# Finding the strain along [010] under uniaxial stress that gives BiSbTe3 (P2/m) the wanted band gap

Task: find the strain along [010] under uniaxial stress at which the band gap of BiSbTe3 (P2/m) reaches 0.247 eV, within 0.007 eV. We answer this with r2SCAN+rVV10 calculations in VASP 6.6.1. We did not relax the structures with the same method. The relaxation was done before, with PBE+D3(BJ). Only the settings 0, +1, +2 and +3 % can be used for the runs.

First we calculate at +1 %. This gives 0.291 eV. Too high. With only one run, the direction is unknown. So we try +3 % next and get 0.182 eV.

We draw a straight line through the last two results. It meets the target at about +1.8 %. We run at +2 %, the closest setting we have, and get 0.242 eV. We are close enough to 0.247 eV now, so we stop. In total we made three runs.